### Setting the density of Ru (hcp) by strain along [1-100] under uniaxial stress

For Ru (hcp), we look for the strain along [1-100] under uniaxial stress that brings the density to 12.17 g/cm³, to within 0.03 g/cm³, using EAM calculations in LAMMPS. Runs can be done only at 0, +1.2, +2.4 and +3.6 %, and at no other settings.

The first run, at 0 %, gives 12.36 g/cm³. The value so far is too high. Since stretching a crystal usually lowers its density, the next run uses +2.4 %, which gives 11.91 g/cm³.

A straight line through the last two runs reaches the target at about +1.0 %. The nearest available setting is +1.2 %, which gives 12.16 g/cm³. This result is within tolerance, and the search is done.